We searched for the pressure that brought the volume per atom of CeNiSn (P6_3/mmc) to 21.59 Å³, within 0.02 Å³, using PET-OMat-S calculations performed with UPET. The grid of settings comprised 0, 0.5, 1 and 1.5 GPa only.

At 0 GPa, the initial calculation yielded 22.07 Å³. The run so far had given a value that was too high. The next setting, 0.5 GPa, was taken on the side indicated because pressure lowers the volume per atom. It yielded 21.91 Å³. The straight line through the previous two runs crossed the target at about 1.50 GPa. At 1.5 GPa, the setting nearest to this, the value was 21.60 Å³. With this result inside the tolerance, the search ended.

For reference, the runs were collected in the table below, arranged in the sequence in which they were made.

| pressure (GPa) | volume per atom (Å³) |
|---|---|
| 0 | 22.07 |
| 0.5 | 21.91 |
| 1.5 | 21.60 |